Search over biaxial strain in the (001) plane for a target volume per atom in MgSn5O6 (P4mm)

The target is a volume per atom of 17.447 Å³ ± 0.020 Å³ for MgSn5O6 (P4mm). The biaxial strain in the (001) plane is varied, and each setting is evaluated with r2SCAN+D3(BJ) in VASP. Runs can be carried out at -0.8, 0, +0.8 and +1.6 % and at no other settings.

At 0 %, the first calculation yielded 17.291 Å³. Because stretching a crystal usually gives it more volume, a result that is too low indicates on which side the next setting lies. +0.8 % was therefore run, giving 17.445 Å³. This is within the tolerance of the target, and the search was ended after two runs.